### Adjusting strain along [001] under uniaxial stress to set the volume per atom of Si7C (P-43m)

The question is at which strain along [001] under uniaxial stress the volume per atom of Si7C (P-43m) equals 17.473 Å³, to within 0.010 Å³. It is answered by PBE calculations carried out in CP2K 2026.2. Runs are available only at the following settings: 0, +1, +2 and +3 %.

The first run is made at +3 % and gives 17.722 Å³.
The current result is too high. It is known that stretching a crystal usually gives it more volume. Accordingly, +1 % is chosen next. Result: 17.549 Å³.
From a linear estimate the target lies at about +0.1 %. At 0 %, the nearest available setting, the value is 17.466 Å³.
This is within the tolerance, and the search ends.